**Adjusting the strain along [001] under uniaxial stress to give CdSe (zinc blende) a chosen volume per atom**

The aim is a volume per atom of 27.551 Å³ for CdSe (zinc blende), within 0.007 Å³, by changing the strain along [001] under uniaxial stress. Each setting was calculated with bond-order, using LAMMPS. Keep in mind that we can only run the calculations at -2.4, -1.6, -0.8 and 0 %, so the answer has to be one of those settings.

I started at 0 %, which gives 27.596 Å³. The current result is too high, and stretching a crystal usually gives it more volume. Putting those two together, the next setting to try was -0.8 %. It gave 27.550 Å³.

This result is within the tolerance, which ends the search. By interpolation between the runs, the setting for exactly 27.551 Å³ is about -0.783 %.